The volume per atom of V3Si (Pm-3n) depends on the pressure. The setting at which it reaches 11.43 Å³, within 0.10 Å³, is located here by calculations with PBE in the unnamed code. Only the settings -2, -1, 0, 1.8, 4.2, 9, 18, 30, 45 and 60 GPa are accessible to calculation.

At 0 GPa, the starting point, the result is 12.99 Å³. The value obtained so far is too high. Since pressure lowers the volume per atom, the next run is made at 1.8 GPa, which gives 12.87 Å³.

On a linear estimate from the preceding two runs, the target should be met near 23.4 GPa. The next run is at 18 GPa, the nearest setting available, and gives 11.99 Å³. A straight line through the last two runs reaches the target at about 28.3 GPa. The nearest available setting is 30 GPa, which gives 11.49 Å³. It agrees with the target of 11.43 Å³ within the tolerance, which concludes the search.